Tuning the maximum zone-centre phonon frequency without LO shift of Pt3Sn (Cu3Au type) by pressure

Goal: find the pressure at which the maximum zone-centre phonon frequency without LO shift of Pt3Sn (Cu3Au type) equals 199 cm⁻¹ to within 1 cm⁻¹. Method: PBEsol calculations in VASP 6.6.1. Only the following settings can be used in a run: 0, 3, 6, 9 and 12 GPa.

Starting at 9 GPa, the calculation gives 194 cm⁻¹. This is too low. One run does not show which direction to go, so a second run is made at 3 GPa. It gives 182 cm⁻¹. A linear estimate from the last two runs puts the target near 11.5 GPa. We use the closest available setting, 12 GPa. It gives 199 cm⁻¹. This is within the tolerance, so the search ends.